**Biaxial strain in the (010) plane as a control parameter for the volume per atom of Bi2O3 (Fdd2)**

This protocol describes a search for the biaxial strain in the (010) plane at which the volume per atom of Bi2O3 (Fdd2) equals 16.77 Å³ within 0.03 Å³. All runs use PBEsol in Quantum ESPRESSO 7.5. For this question, only the settings -1, 0, +1 and +2 % are open to us in the runs.

We begin with 0 %, which yields 16.36 Å³. Known from physics: stretching a crystal usually gives it more volume. With the current value too low, the search moves to +2 % and obtains 16.78 Å³.

Since this value is within the tolerance, we stop here, after two runs. Between the runs, an interpolation puts the exact target of 16.77 Å³ near +1.95 %.